The aim here is to find the biaxial strain in the (001) plane at which Th2SbN2 (I4/mmm) attains a density of 9.287 g/cm³, to within 0.020 g/cm³. The density is computed with r2SCAN in the unnamed plane-wave code. Calculations are available only at the following settings: -3, -2, -1 and 0 %.

Starting at 0 %, the result is 8.938 g/cm³. The current value is too low, and the physics offers a clear guide here: stretching a crystal usually lowers its density. Following this, the search turns to -1 %, where the value is 9.048 g/cm³. A linear estimate from the last two results places the target near -3.2 %. We therefore run at -3 %, the closest available setting, and obtain 9.275 g/cm³. That result is close enough to the target, so no further runs are needed. In total the search took three runs.